### Setting the mean nearest-neighbour distance of MgCu2SnS4 (P-3m1) through adjustment of the pressure

The question addressed here is which pressure gives MgCu2SnS4 (P-3m1) a mean nearest-neighbour distance of 2.221 Å, to within 0.003 Å. Runs are carried out with PBE in the unnamed code. Only the settings 0, 2, 4 and 6 GPa are available for these runs.

Starting at 0 GPa yields 2.248 Å. It is known that pressure usually brings the atoms closer together. With the present value too high, the search therefore moves to 2 GPa, which returns 2.230 Å. The last step went the right way but not far enough, so the next run is at 6 GPa, further on. It gives 2.202 Å. Fitting a straight line to the last two results puts the target at roughly 3.3 GPa. The closest setting that can be used is 4 GPa, and it gives 2.215 Å. None of the available settings gives a result within tolerance. The nearest is 4 GPa, at 2.215 Å. The target, 2.221 Å, lies between the results for the neighbouring settings 2 GPa and 4 GPa, and a straight line between these reaches it at about 3.2 GPa.